Matching a target band gap within crystals that contain phosphorus

Among 12 crystals that contain phosphorus, we look for a band gap of 1.11 eV within 0.07 eV, running r2SCAN+D3(BJ) calculations in GPAW 26.7.0 for one candidate at a time. A relaxation with PBE provides the crystal structures for these calculations. Below, we list the mean atomic mass of each candidate, available before the search.

| candidate | structure | mean atomic mass (u) |
|---|---|---|
| AlGaIn4As2P4 | Cm | 69.1 |
| Al4P2S3 | P-6m2 | 29.6 |
| GaIn2As2P | I-4m2 | 80.0 |
| InP | R-3m | 72.9 |
| Al4Ga4As3P5 | Cm | 47.9 |
| GaInP2 | P3m1 | 61.6 |
| ZnGeP2 | I-42d | 50.0 |
| InP3O9 | Cc | 27.1 |
| CdGePN | P3m1 | 57.5 |
| AlP | zinc blende | 29.0 |
| AlIn2AsP2 | Cm | 65.6 |
| GaIn2AsP2 | Cm | 72.7 |

The choice follows a trend from earlier results for crystals that contain phosphorus: where the mean atomic mass is higher, the band gap is mostly smaller. Our first calculation, for GaIn2AsP2, yields a band gap of 0.64 eV. To bring the value up, we take AlGaIn4As2P4, a crystal with a lower mean atomic mass of 69.1 u. The result is 0.90 eV. The linear estimate through the last two points is a mean atomic mass of 66.2 u. The nearest candidate still open is AlIn2AsP2, with 65.6 u. The result is 1.19 eV. This report ends the search with no match. The results and the search rule narrow the mean atomic mass of the wanted crystal to a range from 65.6 u to 69.1 u. The candidates we have not yet tried all lie outside that range. Of the results we have, AlIn2AsP2's 1.19 eV comes closest.